We're looking among 12 crystals that contain copper for one with an elastic constant C12 of 160.7 GPa, to within 5.0 GPa. We work through them one by one, using r2SCAN in the unnamed code.

Let's start from what we have: the formation energy of every candidate, known from earlier calculations.

| candidate | formation energy (eV/atom) |
|---|---|
| AlInCu2O4 (P-3m1) | −1.6991 |
| Cu2HgSiTe4 (I-42m) | −0.1504 |
| TaAl5CuW (P4/mmm) | −0.1852 |
| Y3CuN (Pm-3m) | −0.7418 |
| LiCuIBr (P3m1) | −1.0396 |
| Al3CuAg (P3m1) | −0.0524 |
| NbCu2Ir (P4/mmm) | −0.0491 |
| ScCu (CsCl type) | −0.2907 |
| CaCu5 (P6/mmm) | −0.1127 |
| Lu2Ga8Cu (P4/mmm) | −0.3824 |
| AlCu2Ru (P-3m1) | 0.0895 |
| Cu6PtAs (Fm-3m) | −0.0399 |

In crystals that contain copper, the trend from earlier results is that the elastic constant C12 is mostly higher where the formation energy is higher. We'll let that guide the choice.

Starting with Y3CuN, the result is 66.1 GPa. Since the result is below the target, we pick AlCu2Ru with its higher formation energy of 0.0895 eV/atom. That gives 163.2 GPa. This crystal fits, and the search ends after two runs.